**Matching a desired density across crystals of space group P2_1/c**

The aim is to identify one of 13 crystals of space group P2_1/c with a density of 3.93 g/cm³, accurate to 0.20 g/cm³, and PET-OMat-S calculations in UPET 0.3.1 are carried out candidate by candidate. The table below gives the mean atomic mass of each candidate, which is known beforehand.

| candidate | mean atomic mass (u) |
|---|---|
| HfVO4 | 48.9 |
| HfSnO4 | 60.2 |
| NbInO4 | 45.3 |
| Pt5Se4 | 143.5 |
| CoCuTe4 | 105.5 |
| CdNiSb4 | 109.7 |
| Zn3P2O8 | 29.7 |
| NbMoO4 | 42.1 |
| MgAs2P2 | 47.2 |
| Al9Pt2 | 57.5 |
| NiSeS | 56.6 |
| BaSnS2 | 80.0 |
| HfO2 | 70.2 |

Earlier results for crystals of space group P2_1/c show that those with a higher mean atomic mass mostly have a higher density, and this trend guided the choice of candidates.

The first candidate is CdNiSb4, whose density comes out as 7.34 g/cm³. The value lies above the target, which points to a candidate whose mean atomic mass is lower. For HfSnO4, with 60.2 u, the result is 7.88 g/cm³. With HfSnO4 the search moves away from the target, which indicates that the mean atomic mass alone does not decide the outcome. As the result exceeds the target, the search turns to a crystal with a lower mean atomic mass, namely Zn3P2O8 (29.7 u), and obtains 3.82 g/cm³. This value matches the target of 3.93 g/cm³ within the tolerance, so this crystal is the one sought.